Our target is a volume per atom of 20.74 Å³ for AgBr (rock salt), within 0.20 Å³. We vary the share of Ag replaced by Cu and calculate each setting with PBEsol in VASP 6.6.1. At present the workflow accepts just the settings 0, 25, 50, 75 and 100 %.

We begin with a run at 0 %, which gives 22.82 Å³. At the outermost setting the first run gives a value that is too high. The remaining candidates all lie on one side, and the next run, with 25 %, gives 21.86 Å³. By a linear estimate, the target lies at about 54 %. The run at 50 %, the nearest available setting, gives 20.79 Å³. That meets the tolerance, and the search for 20.74 Å³ ends here.